The task is to find which of 11 crystals with the rock-salt structure has a lattice parameter a of 4.98 Å, to within 0.07 Å. The lattice parameter a is calculated for one candidate at a time with BLYP+D3(BJ) in GPAW.

The mean atomic mass of each candidate is already known and is listed below.

| candidate | mean atomic mass (u) |
|---|---|
| HfC | 95 |
| YSb | 105 |
| ZrS | 62 |
| ScAs | 60 |
| NbC | 52 |
| TiTe | 88 |
| SnAs | 97 |
| InTe | 121 |
| NbW | 138 |
| TiC | 30 |
| NiO | 37 |

Among crystals with the rock-salt structure, a higher mean atomic mass has generally gone with a larger lattice parameter a in earlier results, and the search is steered accordingly.

First candidate: ScAs, giving a lattice parameter a of 5.38 Å. The value exceeds the target. We therefore moved to TiC, whose mean atomic mass is lower at 30 u, and obtained 4.29 Å. The straight line through the two latest results meets the target at a mean atomic mass of about 49 u. Among the remaining crystals NbC, with 52 u, is closest, and its result is 4.44 Å. Outcome: no match found. The guiding rule, taken together with the results so far, places the mean atomic mass of the required crystal between 52 u and 60 u. No untried candidate lies in that interval. Closest result recorded: ScAs, with 5.38 Å.